This search looks for the biaxial strain in the (001) plane that brings the minimum direct gap of TiGeO4 (F-43m) to 6.27 eV, to within 0.01 eV, using B3LYP in VASP 6.6.1. Before these calculations, the crystal structures had been relaxed with a different method, PBE. Because runs can only be performed at -4.5, -3, -1.5 and 0 %, the question comes down to choosing among these settings.

To begin with, a run at -1.5 % gives 6.32 eV. That is too high, but a single run does not reveal which way to go, so a second run follows at -4.5 %. It gives 6.37 eV. Going that way made things worse, so the search switches sides and lands at 0 %, with a result of 6.27 eV. The result of 6.27 eV at 0 % lies within the tolerance, so the search stops here.